Among 8 films with (100) faces that contain arsenic, we look for one with an electron affinity of 4.152 eV ± 0.050 eV. Candidates are calculated one by one with PBE0@PBE in GPAW 26.7.0. The calculations start from structures that had already been relaxed with PBEsol. From earlier calculations, the candidates have the following band gaps:

```
candidate,crystal structure,film,band gap (eV)
AlIn4As3P2(100),C2,18.7 Å,2.106
Si2Ge2AsN3O2(100),–,"10 Å, As at the surface",3.058
RbAsC2N2(100),–,"9 Å, As at the surface",3.886
GaIn2AsP2(100),Imm2,8.2 Å,2.506
Al2InAsP2(100),Imm2,4.0 Å,3.439
Ga3In2As5(100),C2,18.5 Å,2.012
Ga5SbAs4(100),Imm2,6.1 Å,1.310
Al3In2As5(100),Imm2,4.1 Å,3.079
```

Earlier calculations on films with (100) faces that contain arsenic show band gaps and electron affinities mostly moving in opposite directions: a larger band gap tends to come with a smaller electron affinity. The search relies on this.

We begin with AlIn4As3P2(100). Its electron affinity comes out as 2.894 eV.

Since the value falls short of the target, we pick Ga5SbAs4(100), with a smaller band gap of 1.310 eV. Its result is 4.266 eV.

This is too high, so the next candidate has a larger band gap: Ga3In2As5(100), at 2.012 eV. It gives 3.396 eV.

The search is complete without a hit. Its guiding rule, applied to the results, places the band gap of the wanted crystal between 1.310 eV and 2.012 eV. All untried candidates fall outside this window. The closest value, 4.266 eV, was found for Ga5SbAs4(100).